This search goes through 15 crystals that contain gallium to find a transverse speed of sound of 2.462 km/s within 0.050 km/s. The calculations use PET-OMAD-S in UPET, one candidate at a time. The table gives the known mean atomic mass for every candidate.

| candidate | mean atomic mass (u) |
|---|---|
| ScGaNi2 (Heusler) | 58 |
| Ga6Sb5P (Cm) | 88 |
| Al3GaSb4 (P-4m2) | 80 |
| GaIn4BAs6 (Cm) | 82 |
| Y2Ga3InN6 (P31m) | 49 |
| ZnGaInTe4 (I-4) | 109 |
| AlGaIn4P6 (P1) | 62 |
| AlGa3SbP3 (R3m) | 56 |
| Ga2S3 (Cc) | 47 |
| GaAl3As4 (I-42m) | 56 |
| GaHgSe2 (R-3m) | 107 |
| LiAlGa (P6_3/mmc) | 35 |
| GaInP2 (P-4m2) | 62 |
| GaAlP2 (P-4m2) | 40 |
| Ga2TeS (R-3m) | 75 |

We rely on a trend found in earlier results for crystals that contain gallium. A higher mean atomic mass there mostly comes with a lower transverse speed of sound. This trend informs which candidate to try.

The first calculation, for Ga2TeS, gives 1.753 km/s. Too low a result calls for a lower mean atomic mass. The candidate Ga2S3, at 47 u, gives 2.627 km/s. From a straight line through the last two results, the target lies at a mean atomic mass of about 52 u. The next candidate is Y2Ga3InN6, with 49 u. Its result is 2.725 km/s. Against expectation, the result for Y2Ga3InN6 is further from the target. The mean atomic mass gives only a rough guide. Since the value is too high, ScGaNi2 is taken next for its higher mean atomic mass of 58 u. The result is 2.452 km/s. This crystal is the one that was sought. Its value matches the target of 2.462 km/s within the tolerance.